## Finding the thickness of a film with (11-20) faces at which Li2BrCl (P3m1) has the desired band gap

To find the thickness of a film with (11-20) faces at which Li2BrCl (P3m1) has a band gap of 5.5 eV (within 0.1 eV), I ran PBEsol calculations in GPAW. Calculations can only be done at 4, 8, 12 and 16 Å.

The first run is at 8 Å and gives 5.3 eV. The result lies below the target, so a second point is needed to find the direction. At 16 Å the value is 5.1 eV. That moved away from the target, so I switched to 4 Å, on the opposite side, which gives 5.5 eV. The value is acceptably close to 5.5 eV, so no further runs are needed.